SrH2 (fluorite): finding the thickness of a film with (111) faces for a given minimum direct gap

Target: a minimum direct gap of 2.610 eV for SrH2 (fluorite), within 0.030 eV. Variable: thickness of a film with (111) faces. Method: WC in FLEUR MaX-R8.1. Structures: relaxed first with PBE, a separate method. Only the following settings are available: 6.8, 10.2, 13.5 and 16.9 Å.

The search begins at 10.2 Å, with a result of 2.806 eV.

The result exceeds the target. To find the direction, a second run is made at 13.5 Å. Result: 2.677 eV.

The value moved toward the target but did not reach it. A run further on, at 16.9 Å, gives 2.601 eV.

The result is close enough to the target 2.610 eV. No further run is needed.

The table lists all runs described above, in the order they were made.

```
thickness (Å)  minimum direct gap (eV)
10.2                             2.806
13.5                             2.677
16.9                             2.601
```